## Search over share of Pd replaced by Pt for a chosen volume per atom of Pd4SiGe3 (I4mm)

Goal: a volume per atom of 15.509 Å³ for Pd4SiGe3 (I4mm), within 0.020 Å³, by adjusting the share of Pd replaced by Pt. All runs use r2SCAN in GPAW 26.7.0. The available settings are 0, 25, 50, 75 and 100 %. I cannot run the calculation at any other value.

My first run is at 100 % and gives 15.686 Å³. Because the first run, at the end of the range, gave a value that was too high, I could only move in one direction. I chose 50 % and obtained 15.558 Å³.

A straight line through the last two runs reaches the target at about 31 %. The nearest available setting is 25 %, which gives 15.446 Å³. This search found no setting within the tolerance. The target, 15.509 Å³, lies between the results of the neighbours 25 % and 50 %. I keep 50 % as the closest, with 15.558 Å³, and a linear estimate between the two gives about 39 %.

The following table gives the complete sequence of runs, in the order I ran them.

| share replaced (%) | volume per atom (Å³) |
|---|---|
| 100 | 15.686 |
| 50 | 15.558 |
| 25 | 15.446 |